Searching crystals of space group P2/m that contain nitrogen for a crystal with the wanted density

The question is which of 10 crystals of space group P2/m that contain nitrogen has a density of 11.6 g/cm³, within 0.3 g/cm³. I calculate the density with PBEsol in SIESTA, one candidate at a time. The table below lists the mean atomic mass of each candidate, which is already known.

```
candidate  mean atomic mass (u)
Y2ScGaN4                     44
Ca3Mg3N4                     25
Mg3Zn3N4                     33
Sr3Mg3N4                     39
Zr2TiN3                      45
YScAlGaN4                    36
Hf2TiN3                      74
HfTaNb2N4                    75
TiMo2N3                      47
Nb2Mo2CN3                    54
```

I let earlier results for crystals of space group P2/m that contain nitrogen guide the choice. In those, the density is mostly higher where the mean atomic mass is higher.

The first candidate is TiMo2N3, with a density of 8.0 g/cm³.

That is too low, so I take a crystal with a higher mean atomic mass next: Hf2TiN3, whose mean atomic mass is 74 u. It gives 11.4 g/cm³.

That is within the tolerance, so this is the crystal the search was for.